Setting the lattice parameter c of CoNi6Pd (R-3m) by pressure

This search uses EAM in LAMMPS 22 Jul 2025 to find out at which pressure the lattice parameter c of CoNi6Pd (R-3m) comes to 19.588 Å, within 0.040 Å. For this, the options are 0, 5, 10 and 20 GPa, with nothing outside that list.

Run one is at 0 GPa and comes out at 19.856 Å. The value so far is too high. Since pressure usually shortens the lattice parameters, the next run uses 10 GPa, which gives 19.413 Å. The last two runs, joined by a straight line, suggest about 6.0 GPa. At 5 GPa, the nearest setting on offer, the result is 19.612 Å. This result is within tolerance, and the search is done.